We look for a formation energy of -0.27 eV/atom, within 0.05 eV/atom, among 11 crystals of space group R-3m. Each candidate is calculated in turn with r2SCAN+D3(BJ) in the unnamed code.

The mean nearest-neighbour distance of each candidate is known from earlier calculations:

```
candidate,mean nearest-neighbour distance (Å)
GaAgO2,2.0138
MgGa2Se4,2.4050
LiScO2,1.8463
GaIn4N5,2.2661
Li5NCl2,2.1645
Sb2TeSe2,2.8731
Bi8S9,2.8055
Nb5CN4,2.1888
Hf3TiTe8,2.8334
Bi8Te9,3.0938
Bi8Se9,2.9137
```

The choice is guided by a trend seen earlier for crystals of space group R-3m. Those with a larger mean nearest-neighbour distance mostly show a higher formation energy.

The search begins with Nb5CN4, whose formation energy is -1.09 eV/atom. Too low, so a larger mean nearest-neighbour distance is wanted next. MgGa2Se4, with 2.4050 Å, gives -0.92 eV/atom. Below the target. Next is Bi8S9, with a mean nearest-neighbour distance of 2.8055 Å, which is larger. The calculation gives -0.42 eV/atom. A straight line through the last two results puts the target at a mean nearest-neighbour distance of about 2.9257 Å. Of the crystals left, Bi8Se9 comes nearest, at 2.9137 Å, and gives -0.38 eV/atom. The value falls short, so the next choice is Bi8Te9, with a larger mean nearest-neighbour distance of 3.0938 Å. It comes out at -0.24 eV/atom. That matches the target -0.27 eV/atom within the tolerance, and the search ends after five runs.